**Finding the share of Ga replaced by Al that gives Ga2O3 (C2/m) a chosen formation energy**

Our task is to find the share of Ga replaced by Al for which the formation energy of Ga2O3 (C2/m) comes to −2.48 eV/atom, allowing a deviation of 0.06 eV/atom. The calculations are done with PBEsol in Quantum ESPRESSO 7.5. Only a fixed set of settings is available for the runs, namely 0, 25, 50, 75 and 100 %.

At 75 %, the starting point, the calculation yields −2.77 eV/atom. The value is too low so far. Since one result says nothing about the direction, we try a second setting, 25 %, and obtain −2.22 eV/atom. Drawing a straight line through the last two results, we expect the target near 49 %. We take the closest setting we can, 50 %, and get −2.48 eV/atom. This result meets the target within the tolerance, so we stopped the search at this point.